One by one, 8 films that contain boron are calculated with PBEsol in GPAW 26.7.0 with local orbitals, with the goal of finding an ionisation energy of 5.75 eV within 0.03 eV.

The band gap of every candidate is already known from earlier calculations and is collected below.

\begin{tabular}{lrrr}
\hline
candidate & crystal structure & film & band gap (eV) \\
\hline
Al2B3AsN6(11-20) & – & 8 Å, As at the surface & 2.490 \\
AlGa2BAs4(11-20) & P3m1 & 3.8 Å & 1.364 \\
AlBSbAs(11-20) & R3m & 7.7 Å & 0.602 \\
AlGaBSb3(11-20) & P3m1 & 8.3 Å & 0.496 \\
AlBN2(11-20) & – & 8 Å, Al at the surface & 2.325 \\
Al2B3SbN6(11-20) & – & 8 Å, Sb at the surface & 2.460 \\
In2BSb3(100) & Imm2 & 8.4 Å & 0.250 \\
ScAl2B3N6(11-20) & – & 8 Å, Sc at the surface & 2.046 \\
\hline
\end{tabular}

Among films that contain boron, a larger band gap has mostly gone together with a higher ionisation energy in earlier results, and the search makes use of this.

A first calculation on AlBN2(11-20) yields 5.04 eV. That falls short of the target, which points to a larger band gap. The next candidate is Al2B3AsN6(11-20) (2.490 eV), and it yields 5.76 eV. Since this result falls within the tolerance, this is the crystal that was sought, found after two runs.